A target volume per atom and where to find it among crystals that contain antimony

Among 12 crystals that contain antimony, one is sought whose volume per atom is 24.648 Å³ within 0.600 Å³. Calculations with MACE-MPA-0 in MACE are run on one candidate after another.

The mean atomic mass of each candidate is known in advance and listed here.

| candidate | structure | mean atomic mass (u) |
|---|---|---|
| CoSb2 | Pnnm | 100.8 |
| BaSb2O6 | P-31m | 53.0 |
| ZnAlSbSe | R3m | 73.3 |
| CuGeSbSe | R3m | 84.2 |
| Al3Ga2In6BSb12 | P1 | 99.2 |
| SrHfBi2Sb4 | P4/mmm | 146.4 |
| Hf2TlSbO6 | Amm2 | 77.9 |
| AlGa2InSb4 | Pmm2 | 96.0 |
| Y4Bi3Sb | Pm-3m | 138.0 |
| Al3Ga2SbAs4 | R3m | 64.2 |
| Sb3As5Te6 | Pm | 107.5 |
| SrCu2Sb2 | P-3m1 | 91.6 |

We can use a trend seen before in crystals that contain antimony: a higher mean atomic mass mostly comes with a larger volume per atom. It points to the next candidate.

The search opens with BaSb2O6, whose volume per atom is 16.443 Å³. That is too low, so next is a crystal with a higher mean atomic mass. This is SrCu2Sb2, at 91.6 u, and it gives 25.692 Å³. By a linear estimate, the target needs a mean atomic mass of about 87.2 u. Among the remaining crystals, CuGeSbSe is closest at 84.2 u. Its result is 25.287 Å³. Drawing a straight line through the last two results, the target should lie near a mean atomic mass of 72.5 u. The closest remaining candidate is ZnAlSbSe (73.3 u), which gave 27.005 Å³. The rule of thumb fails for ZnAlSbSe, whose result moved away from the target. The mean atomic mass is clearly not the whole story. Since the result is too high, we turn to Al3Ga2SbAs4, which has a lower mean atomic mass (64.2 u). It gives 24.527 Å³. This is the one. No further candidates are needed.